# Adjustment of biaxial strain in the (0001) plane to a target strain normal to the plane in La5YO9 (P3m1)

This section determines, by calculation with PBE in VASP 6.6.1, the biaxial strain in the (0001) plane that gives La5YO9 (P3m1) a strain normal to the plane of −1.95 % to within 0.30 %. At settings other than -2.4, -1.2, +1.2 and +2.4 %, no runs could be done.

The search begins at −1.2 %, where the result is 1.41 %. The current result is too high, and a crystal that is stretched in a plane usually gets thinner across it. This fixes the side on which the next setting is chosen. At +1.2 % the calculation gives −1.44 %.

The change was in the right direction but insufficient, so the setting is moved further to +2.4 %. This gives −2.89 %. No available setting meets the tolerance. The target of −1.95 % lies between the results for the neighbouring settings +1.2 % and +2.4 %, of which +1.2 % comes closer, at −1.44 %. A straight line through the two results reaches the target near +1.6 %.